Which strain along [100] under uniaxial stress brings the uniaxial stress of Al3P2N (C222) to −1.4 GPa, within 0.1 GPa? MACE-MPA-0 calculations in MACE 0.3.16 are made at several settings to find out. The available settings are limited to -2, -1, +1 and +2 %.

Starting at +1 % gives a value of 0.7 GPa.

It is known that more stretching needs more tensile stress. The value so far being too high, −1 % was chosen next and gave −0.7 GPa.

A linear estimate from the last two results puts the target near −2.0 %. The closest setting is −2 %, which gives −1.4 GPa.

This lies within the tolerance of the target, so the search ends.

Below, each run appears in the order in which it was made.

| strain (%) | uniaxial stress (GPa) |
|---|---|
| 1 | 0.7 |
| −1 | −0.7 |
| −2 | −1.4 |